## Which of the crystals that contain tantalum has the wanted formation energy?

Task: among 13 crystals that contain tantalum, find one with a formation energy of -0.493 eV/atom, within 0.070 eV/atom. Each candidate is calculated separately with rVV10 in the unnamed plane-wave code. Below, the known mean atomic mass of each candidate is listed:

```
candidate	structure	mean atomic mass (u)
TaWTe4	P-3m1	146
TaSnSe2S2	P-3m1	87
Ta3CN2	R32	97
Ta5Te2	I4/mmm	166
TaMo3S8	Imm2	60
ZrTaTe4	P2/m	130
HfTaNb2S8	C2/m	67
TaPt2S6	C2/m	85
TaNb3S8	P-3m1	60
TiTa3O8	P2/m	60
ZrTaSn2Se8	P2/m	95
Ta3WTe3Se5	P3m1	125
TaSn2BiO6	Pmm2	72
```

Earlier results for crystals that contain tantalum show that those with a higher mean atomic mass mostly have a higher formation energy, and this guides the choice.

1. First, Ta3CN2 is calculated, giving -0.875 eV/atom.
2. That is too low, so the next candidate should have a higher mean atomic mass: Ta3WTe3Se5, with 125 u. It gives -0.454 eV/atom.

That is within the tolerance, so this crystal is the answer, found after two runs.